This example asks at which biaxial strain in the (001) plane the minimum direct gap of CsPH2O4 (P2_1) equals 6.222 eV, to within 0.008 eV. We answer it by calculations in the unnamed plane-wave code with r2SCAN. Calculations are available only at the following settings: -2.4, -1.6, -0.8 and 0 %.

The search begins at −0.8 %, where the result is 6.117 eV. This is too low, and a single run does not show which way to go. So a second run is made at 0 %. It gives 6.059 eV. If we draw a straight line through the last two results, it meets the target near −2.25 %. We run at −2.4 %, the closest setting available, and obtain 6.220 eV. This lies close enough to the target, and we stop here.